## Finding the strain along [001] under uniaxial stress that gives BaZr2PbO6 (Pmm2) a chosen density

Calculations with LDA in VASP are used to answer one question: at which strain along [001] under uniaxial stress does BaZr2PbO6 (Pmm2) reach a density of 7.20 g/cm³, within 0.01 g/cm³? Runs can only be made at -1.5, 0, +1.5 and +3 %.

We start at 0 %. The result is 7.24 g/cm³. Here the result is too high. Since stretching a crystal usually lowers its density, we can tell where to look rather than guess. The next run uses +1.5 %, and it yields 7.19 g/cm³. The result lies within the tolerance, so no further runs are needed.